We have 15 crystals that contain phosphorus and want one with a volume per atom of 11.3 Å³, give or take 0.6 Å³. The volume per atom is calculated with r2SCAN, using the unnamed code, for one crystal at a time. For every candidate we already know the mean atomic mass, as the following table shows.

| candidate | structure | mean atomic mass (u) |
|---|---|---|
| GaInBiP | R3m | 106.1 |
| TaNbAsP | Imm2 | 94.9 |
| ZnSnPF | P4/mmm | 58.5 |
| Cu2PS4 | I-42m | 40.9 |
| Ga5AsP4 | I-4 | 54.7 |
| Hf2Si2PI | P4mm | 95.2 |
| VP2O7 | P2_1 | 22.5 |
| WP | wurtzite | 107.4 |
| InP | I-4m2 | 72.9 |
| In4SbP3 | P-43m | 84.2 |
| Al2B4AsP5 | Pmm2 | 27.2 |
| CrP | NiAs type | 41.5 |
| ZnP4 | P2_1/c | 37.9 |
| CdSnP2 | I-42d | 73.3 |
| MgP2O6 | C2/m | 20.2 |

The search is guided by a trend seen in earlier results for crystals that contain phosphorus, where a higher mean atomic mass mostly goes with a larger volume per atom.

We begin with CdSnP2, which gives 25.5 Å³.

The result is above the target, so the next candidate should have a lower mean atomic mass. We take MgP2O6, whose mean atomic mass is 20.2 u, and get 11.2 Å³.

That is within the tolerance, so this crystal is the one we wanted.